To find which of 12 crystals that contain nitrogen reaches a volume per atom of 10.18 Å³ (within 0.40 Å³), candidates were run one by one with CHGNet 0.3.0+D3(BJ) in the chgnet package. Listed below is the mean atomic mass of each candidate, known in advance.

| candidate | structure | mean atomic mass (u) |
|---|---|---|
| GaBPN | P-6m2 | 31 |
| Sc2AlN3 | P-3m1 | 26 |
| Sc2GaN3 | P3m1 | 34 |
| Mg2PbN2 | P-3m1 | 57 |
| K10IN3 | P-6m2 | 40 |
| ScH4NF4 | I4/mcm | 14 |
| SiGeN2O | Cm | 29 |
| ScAlGaN3 | I4mm | 31 |
| HfBrN | Pmmn | 91 |
| GaAl3N4 | Pm-3m | 26 |
| TiGeN2O | Cc | 33 |
| ZrNCl | Pmmn | 47 |

Among crystals that contain nitrogen, a higher mean atomic mass has mostly gone with a larger volume per atom in earlier results, and the search uses this as a guide. Run 1: HfBrN, with 20.88 Å³. That is too high, so a crystal with a lower mean atomic mass is next: Mg2PbN2, with a mean atomic mass of 57 u. It gives 14.06 Å³. Linear estimate from the last two results: a mean atomic mass of about 38 u. The closest candidate left is K10IN3, at 40 u, which yields 35.02 Å³. Against expectation, K10IN3 lands further from the target. Mean atomic mass alone does not decide the outcome, and the search goes on. Next, ScH4NF4, picked for its lower mean atomic mass of 14 u because the last value was too high. It returns 10.10 Å³. Target of 10.18 Å³ met. This crystal is the one the search was after.